# Finding the share of Sn replaced by Pb that gives SiGeSn2 (Pmm2) a chosen lattice parameter b

The aim is to find the share of Sn replaced by Pb at which SiGeSn2 (Pmm2) has a lattice parameter b of 4.470 Å, within 0.010 Å. The runs use LDA in the unnamed code. Runs can be made at 0, 25, 50, 75 and 100 % only.

The first run is made at 25 %. The result is 4.284 Å.

This falls short of the target. A second run is needed to find the direction. At 0 %, the value is 4.250 Å.

The value moved away from the target. So 75 %, in the other direction, is tried next. It gives 4.437 Å.

The target is still further on. The next run is made at 100 %. It gives 4.474 Å.

This is close enough to the target. The search took four runs in all.

Each run described above is listed below. The rows follow the order of the runs.

\begin{tabular}{lr}
\hline
share replaced (\%) & b (Å) \\
\hline
25 & 4.284 \\
0 & 4.250 \\
75 & 4.437 \\
100 & 4.474 \\
\hline
\end{tabular}